## Finding the biaxial strain in the (100) plane that gives Al3Ga2As3P2 (Imm2) the wanted volume per atom

The question is at which biaxial strain in the (100) plane the volume per atom of Al3Ga2As3P2 (Imm2) reaches 21.348 Å³, within 0.040 Å³. I answer it with GFN1-xTB calculations in tblite. The settings open to me are -3, -2, -1 and 0 %. Nothing in between can be run.

A first calculation at 0 % yields 22.174 Å³.

Status: the value is too high. From physics, stretching a crystal usually gives it more volume. I therefore ran −1 % next, which returned 21.886 Å³.

A straight line through the last two runs reaches the target at about −2.9 %. The nearest available setting is −3 %, which gives 21.355 Å³.

The result is within tolerance of the target, so no further runs are needed. Total: three runs.